The question for HgSiO3 (C2/m) is at which pressure its lattice parameter b reaches 2.8024 Å, within 0.0020 Å. We are answering it with PBE calculations in GPAW. We can carry out the calculations at 0, 2, 4 and 6 GPa, and at no other settings.

We started at 0 GPa and got 2.8400 Å. So far the result is too high. Since pressure usually shortens the lattice parameters, we moved to 4 GPa next, and that gave 2.8131 Å. Following a straight line through the last two runs, the target should be near 5.6 GPa. At 6 GPa, the nearest setting available, we get 2.8013 Å. We are now within the tolerance of the target, so no further runs are needed. In total the search took three runs.